### Matching a set change in volume per atom within indium-doped crystals

One candidate at a time, the change in volume per atom of 10 indium-doped crystals is calculated with HSE06 in the unnamed code until one comes to 3.5 %, within 0.1 %.

The table lists the distance to the site's neighbours of every candidate, taken from earlier calculations.

| candidate | crystal structure | defect | mean distance to neighbours (Å) |
|---|---|---|---|
| Ca2CuO3 | Immm | In-doped, cell of 30 atoms | 2.036 |
| MgSe | rock salt | In-doped, cell of 54 atoms | 2.815 |
| La3SnO3 | C2/m | In-doped, cell of 28 atoms | 3.874 |
| Mo3Sn | Pm-3n | In-doped, cell of 32 atoms | 2.832 |
| Ag3Au | I4/mmm | In-doped, cell of 32 atoms | 2.952 |
| Zn2Sn2Sb3As | C2 | In-doped, cell of 32 atoms | 2.770 |
| Mg2PN3 | Cmc2_1 | In-doped, cell of 48 atoms | 2.312 |
| SrLu2O4 | Cmcm | In-doped, cell of 28 atoms | 2.629 |
| BaSi2 | P4_332 | In-doped, cell of 24 atoms | 2.639 |
| ZrO2 | P2_1/c | In-doped, cell of 48 atoms | 2.234 |

Among indium-doped crystals, a larger distance to the site's neighbours mostly goes with a smaller change in volume per atom, according to earlier results. The search uses this.

Starting with In-doped BaSi2 gives a change in volume per atom of 2.6 %. To bring the value up, In-doped Mg2PN3 is taken next, with a smaller distance to the site's neighbours of 2.312 Å. It gives 1.9 %. The result for In-doped Mg2PN3 lies further from the target, although the distance to the site's neighbours suggested otherwise. The search continues with this in mind. To bring the value up, In-doped Ca2CuO3 is taken next, with a smaller distance to the site's neighbours of 2.036 Å. It gives 3.5 %. This is the crystal that was looked for, after three runs.